Using PBEsol in the unnamed code, we search for the biaxial strain in its plane that brings the mean nearest-neighbour distance of Fe2SbPSe6 (single layer) to 2.368 Å, accepting any result within 0.002 Å. The calculations can be done at 0, +1.5, +3 and +6 % and at no other settings.

Our first calculation was done at 0 %. It gives 2.327 Å. Our current value was too low. Physics helps here: stretching a crystal usually moves its atoms apart. That fixes the side of the next setting, +1.5 %, and the run there gave 2.334 Å. Since the last step did not go far enough, the next setting is +3 %, further in the same direction, with a result of 2.341 Å. The direction was right, but the step was too short. At +6 %, further along, the result is 2.369 Å. That meets the target of 2.368 Å within the tolerance, which ends the search after four runs.